At which strain along [001] under uniaxial stress does the density of LaN (rock salt) reach 6.844 g/cm³, within 0.006 g/cm³? We answer this with MACE-MPA-0 calculations in MACE. Keep in mind that runs can be done at -2.4, -1.2, 0, +1.2 and +2.4 % and nowhere in between.

A first run at 0 % gives 6.819 g/cm³. So far the result is too low. We know that stretching a crystal usually lowers its density, so we move to -1.2 % and get 6.848 g/cm³.

The result is within the tolerance, so no more runs are needed. The search took two runs. For exactly 6.844 g/cm³, interpolation between the runs gives about -1.03 %.